**Finding the biaxial strain in the (100) plane that gives ScAl3O6 (Cm) the wanted density**

At which biaxial strain in the (100) plane does the density of ScAl3O6 (Cm) reach 3.477 g/cm³, within 0.007 g/cm³? To answer this, we ran CHGNet 0.3.0 calculations in the chgnet package. The available runs cover 0, +1.2, +2.4 and +3.6 %, and nothing in between or beyond.

The search begins at +3.6 %, with a result of 3.393 g/cm³. The value so far is too low. Since stretching a crystal usually lowers its density, the next setting to try is +2.4 %, which gives 3.424 g/cm³. Drawing a straight line through the last two results puts the target near +0.3 %. The nearest setting we can use is 0 %, with a result of 3.490 g/cm³. The runs at 0 % and +2.4 % fall on either side of the target, so we pick +1.2 % between them. The result is 3.456 g/cm³. Between the neighbouring settings 0 % and +1.2 % the result passes the target of 3.477 g/cm³, but both miss it by more than the tolerance. So no setting fits. The closest one is 0 %, with 3.490 g/cm³, and a straight line between the two results crosses the target at about +0.5 %.